## Finding a wanted work function among films with (101) faces that contain ruthenium

The task is to find, among 12 films with (101) faces that contain ruthenium, a crystal with a work function of 3.730 eV, within 0.050 eV. Each candidate is calculated in turn with PBEsol in the unnamed plane-wave code. For each candidate, the mean nearest-neighbour distance is known from earlier calculations and appears below.

| candidate | crystal structure | film | mean nearest-neighbour distance (Å) |
|---|---|---|---|
| Al9Co8CuRu2(101) | – | 11 Å, Cu at the surface | 2.428 |
| Ta2Nb6Ru(101) | – | 9 Å, Ta at the surface | 2.648 |
| Al5Co4Ru(101) | – | 11 Å, Al at the surface | 2.429 |
| Al3CuRu2(101) | P4/mmm | 11.4 Å | 2.496 |
| TiAl9Co8Ru2(101) | – | 11 Å, Ti at the surface | 2.417 |
| Nb8Ru(101) | I4/mmm | 6.1 Å | 2.606 |
| Ti4AlRu5(101) | P4/mmm | 8.9 Å | 2.480 |
| NiRuSi4(101) | P4/mmm | 6.4 Å | 2.307 |
| Al5CoRu4(101) | P4/mmm | 11.6 Å | 2.493 |
| Al9Co8Ru2Ge(101) | – | 11 Å, Ge at the surface | 2.431 |
| Fe3Ni5Ru2(101) | – | 10 Å, Ru at the surface | 2.466 |
| Ti5Ru4W(101) | P4/mmm | 9.0 Å | 2.539 |

For films with (101) faces that contain ruthenium, earlier results suggest a simple guide: a larger mean nearest-neighbour distance usually comes with a smaller work function. For NiRuSi4(101), the first candidate, we obtain 5.063 eV. With the result above the target, the next choice is Ti5Ru4W(101), which has a larger mean nearest-neighbour distance of 2.539 Å. Its result is 3.792 eV. Since the result is above the target, we pick a crystal with a larger mean nearest-neighbour distance, namely Nb8Ru(101) (2.606 Å). It gives 3.725 eV. This is close enough, so the search ends with this crystal after three runs.